For Pb3Se2S (Immm), which biaxial strain in the (001) plane gives a density of 7.509 g/cm³, within 0.020 g/cm³? I find out by running SevenNet-0 calculations in SevenNet. Keep in mind that the calculations cover just -1.2, 0, +1.2 and +2.4 %. Values in between were not computed.

My first run, at -1.2 %, gives 7.827 g/cm³. The value so far is too high. Since stretching a crystal usually lowers its density, I know which side to search on, and I try 0 % next. It gives 7.725 g/cm³. I fit a straight line to the last two runs and read off about +2.5 %. The run at +2.4 %, the nearest available setting, gives 7.520 g/cm³. This is within the tolerance of the target, so I stop here after three runs.